We look for the biaxial strain in the (0001) plane at which Ti (hcp) has a density of 4.67 g/cm³. A result within 0.01 g/cm³ of this counts as a match. All runs use PBEsol in the unnamed plane-wave code. The settings available to us are limited to -1.5, 0, +1.5 and +3 %, so the search has to stay within these values.

We begin at 0 %. This first run gives 4.75 g/cm³. Let us use what we know from physics. The current value is too high, and stretching a crystal usually lowers its density. That points us toward +3 %, and the calculation gives 4.59 g/cm³. If we draw a straight line through the last two results, it meets the target at roughly +1.5 %. We take the closest available setting, +1.5 %, and get 4.67 g/cm³. We have reached 4.67 g/cm³ within the tolerance, and the search ends here.